Among 11 crystals that contain boron, we look for one whose Debye temperature lies within 10.00 K of 417.77 K. The calculations use MACE 0.3.16 at the MACE-MPA-0 level, one candidate at a time.

Values of volume per atom from earlier calculations are available for all candidates:

```
candidate     structure  volume per atom (Å³)
MnFeB2           Pmc2_1                 7.861
B4As3P            P-43m                13.292
Fe6Ge2B           P-62m                11.203
NaAl2Ag3B2S8         C2                19.284
YZrCo6B4         P6/mmm                10.532
ScGa3B4O12          R32                 9.641
Ba3Sn2B6O16         P-1                12.983
Al2B2SbP3          Fmm2                17.502
Fe2Co21B6         Fm-3m                 9.809
AlB3P4            P-43m                13.347
ErCoAuB2          I-4m2                12.559
```

Among crystals that contain boron, a larger volume per atom has mostly gone with a lower Debye temperature in earlier results. The search uses this to decide which candidate to try.

First, NaAl2Ag3B2S8 is calculated, giving 307.39 K. As the value falls short of the target, a crystal with a smaller volume per atom is chosen next. This is Al2B2SbP3, at 17.502 Å³, and the result is 415.91 K. With this result inside the tolerance, the crystal sought has been found.